Finding the pressure that gives In2TeS (R-3m) a wanted volume per atom

At what pressure does In2TeS (R-3m) have a volume per atom of 24.93 Å³, to within 0.03 Å³? I find out with calculations in VASP, using PBEsol. For this question I am restricted to runs at 0, 0.5, 1 and 1.5 GPa.

The run at 0 GPa comes first and gives 25.35 Å³. Because pressure lowers the volume per atom, a value that is too high tells me which side to search. I choose 0.5 GPa and obtain 25.13 Å³. A linear estimate from the last two runs puts the target near 0.95 GPa. I run at 1 GPa, the closest available setting, and get 24.92 Å³. This meets the target of 24.93 Å³ within the tolerance, so no further run is needed.